**A search among films that contain oxygen for a chosen ionisation energy**

This search looks among 13 films that contain oxygen for an ionisation energy of 6.3 eV within 0.1 eV. Candidates are taken one by one, and each is calculated with PBEsol in VASP. The band gap of each candidate is known from earlier calculations and is listed in the table below.

```
candidate,crystal structure,film,band gap (eV)
AlInO3(11-20),R3m,9.7 Å,1.355
YIn2Cu3O6(010),C2/m,15.2 Å,0.848
BaSrHf2O6(100),I-42m,8.7 Å,3.558
LiNbO3(001),C2/c,19.6 Å,2.774
LaLuCO(11-20),R3m,5.3 Å,0.155
HfO2(101),P4_2/nmc,11.7 Å,4.177
Mg5ZnO6(010),Cmmm,6.3 Å,2.277
Sn2PbO3(010),P2_1/m,5.9 Å,0.950
PbO2(001),rutile,5.1 Å,0.196
RbTcO4(001),I4_1/a,13.1 Å,3.563
TiSnO4(010),Cmmm,10.0 Å,1.592
ZnSnO3(0001),R-3,4.7 Å,2.534
PbSO3(010),P2_1/m,8.0 Å,2.563
```

For films that contain oxygen, earlier results suggest that the ionisation energy is mostly higher where the band gap is larger. We use this as a guide. We start with Sn2PbO3(010), which gives 4.5 eV. The result is too low. Going to a larger band gap leads us to PbSO3(010) (band gap 2.563 eV), with a result of 6.0 eV. A linear estimate from the last two results places the target near a band gap of 2.886 eV. The nearest remaining candidate is LiNbO3(001) (2.774 eV), which yields 6.3 eV. With this result inside the tolerance, the search stops here, after three runs.